## Finding the pressure that gives In2Ag3Au (P-6m2) a chosen lattice parameter a

The question here is which pressure gives In2Ag3Au (P-6m2) a lattice parameter a of 4.63 Å, to within 0.01 Å. Calculations with PBEsol, run in VASP 6.6.1, are used to answer it. We can perform runs at 0, 2, 4 and 8 GPa, but at no other settings.

Starting at 0 GPa, the result is 4.73 Å. So far the result is too high. It is known that pressure usually shortens the lattice parameters. The search therefore continues with 4 GPa, and the calculation returns 4.68 Å. A linear estimate from the last two points puts the target near 8.0 GPa, so the run is made at 8 GPa, the closest setting available, and gives 4.63 Å. With this the target of 4.63 Å is met within the tolerance, and the search is complete.